**Search for the biaxial strain in the (11-20) plane that gives Nb5N6 (P6_3/mcm) the wanted in-plane stress**

For Nb5N6 (P6_3/mcm), the biaxial strain in the (11-20) plane was sought at which the calculated in-plane stress equals 5.82 GPa within 1.00 GPa. All runs used r2SCAN in VASP 6.6.1. At -2, -1, +1 and +2 %, and at no other setting, runs could be performed.

Starting at -2 %, the calculation yields -12.40 GPa.

It is known that more stretching needs more tensile stress. With the current value too low, +1 % is chosen next and yields 5.59 GPa. This lies within the tolerance, so the search ends here.